Reaching a target ionisation energy for CdSiSbN (P3m1) by varying the thickness of a film with (11-20) faces

Using VASP with r2SCAN, we search for the thickness of a film with (11-20) faces at which the ionisation energy of CdSiSbN (P3m1) comes to 5.08 eV within 0.01 eV. The choice is restricted to the settings 3.9, 5.9, 7.8 and 9.8 Å, since runs are possible at these values only.

A first calculation at 7.8 Å yields 5.00 eV. That falls short of the target, but with one point we cannot say which way to move. A run at 3.9 Å gives 5.08 eV. The result falls within the tolerance, which completes the search in two runs.